We look for a minimum direct gap of 4.671 eV, to within 0.200 eV, among 16 crystals that contain aluminium, calculating the candidates one by one with vdW-DF2 in SIESTA 5.4.2. Before these calculations, the structures were relaxed with a different method, PBE.

The mean atomic mass of each candidate is already known and is listed below.

```
candidate           mean atomic mass (u)
AlGa2N3 (R3)                        34.7
AlInO3 (R3c)                        38.0
Al5As3P2 (R3m)                      42.2
MgZnAl4O8 (F-43m)                   23.3
AlTlH4 (I-4m2)                      39.2
Al3In2BN6 (P3m1)                    33.8
AlIn2BN4 (Cm)                       40.4
Al5GaSb6 (Cm)                       77.9
RbAlH4 (I-4m2)                      19.4
Sc2Al3BN6 (P3m1)                    22.1
LaAl2BiO6 (P-3m1)                   49.8
Al3InSbAs2P (Amm2)                  62.3
Al2GaBAs4 (Pm)                      54.3
ScAlIn2N4 (Cm)                      44.7
Al2SiO5 (Pnnm)                      20.3
Sc3Al3In2N8 (Cm)                    34.8
```

For crystals that contain aluminium, earlier results suggest that the minimum direct gap is mostly smaller where the mean atomic mass is higher. We let this guide the search.

We start with Al3In2BN6, which gives 0.395 eV. That is too low, so next comes a crystal with a lower mean atomic mass: RbAlH4, whose mean atomic mass is 19.4 u. It gives 4.569 eV. This crystal meets the target of 4.671 eV within the tolerance, which ends the search after two runs.